Which of 9 films with (100) faces that contain sulfur has an electron affinity of 3.576 eV, within 0.040 eV? Runs with HSE06@PBE in GPAW 26.7.0 test one candidate at a time. These calculations start from structures relaxed with another method, r2SCAN. For each candidate, earlier calculations provide the band gap. These values are listed below.

```json
[
  {"candidate": "InTlS2(100)", "crystal structure": "I4/mcm", "film": "7.7 Å", "band gap (eV)": 1.994},
  {"candidate": "Cd6TeS5(100)", "crystal structure": "C2", "film": "6.3 Å", "band gap (eV)": 2.291},
  {"candidate": "Pb4TeSeS2(100)", "crystal structure": "C2/m", "film": "21.1 Å", "band gap (eV)": 1.043},
  {"candidate": "Zn2CdSeS2(100)", "crystal structure": "I-4m2", "film": "5.9 Å", "band gap (eV)": 2.812},
  {"candidate": "CaSO4(100)", "crystal structure": "Cmcm", "film": "3.5 Å", "band gap (eV)": 6.827},
  {"candidate": "ZnCd2Se2S(100)", "crystal structure": "I-4m2", "film": "6.3 Å", "band gap (eV)": 2.446},
  {"candidate": "Cd3Se2S(100)", "crystal structure": "Imm2", "film": "4.3 Å", "band gap (eV)": 2.807},
  {"candidate": "InAgS2(100)", "crystal structure": "Pna2_1", "film": "10.5 Å", "band gap (eV)": 1.865},
  {"candidate": "CdHgS2(100)", "crystal structure": "Pca2_1", "film": "7.2 Å", "band gap (eV)": 2.159}
]
```

Earlier results for films with (100) faces that contain sulfur show a trend. Those with a larger band gap mostly have a smaller electron affinity. This guides the choice of candidates.

The search starts with ZnCd2Se2S(100). Result: 3.801 eV.

Above the target. Next candidate: Zn2CdSeS2(100), with a larger band gap of 2.812 eV. Result: 3.601 eV.

It matches 3.576 eV within the tolerance. The search ends with this crystal.